The question for BN (wurtzite) is which biaxial strain in the (0001) plane puts its volume per atom at 5.651 Å³, allowing 0.030 Å³ either way. We find out with revPBE+D3 calculations in SIESTA 5.4.2. The settings available for the runs were -2.4, -1.2, 0, +1.2 and +2.4 %, and no others.

Starting with +2.4 %, we get 6.202 Å³. The value so far is too high. Since stretching a crystal usually gives it more volume, the next setting should lie on the side that corrects this, so we try +1.2 %, which gives 6.066 Å³. From the last two runs, a linear estimate gives about -2.5 %. We take the nearest available setting, -2.4 %, and obtain 5.664 Å³. Since the result now agrees with the target within the tolerance, no further runs are needed.